Question: at which pressure does the mean nearest-neighbour distance of TcN (Pm-3m) reach 2.013 Å, within 0.001 Å? The answer is obtained from PBE calculations in VASP. Calculations are available only at 0, 1.5, 3 and 6 GPa.

Run 1: 0 GPa, result 2.016 Å.

It is known that pressure usually brings the atoms closer together. As the value so far is too high, the search continued with 1.5 GPa. The result was 2.013 Å. This satisfies the tolerance for the target value 2.013 Å, and the search ends after two runs.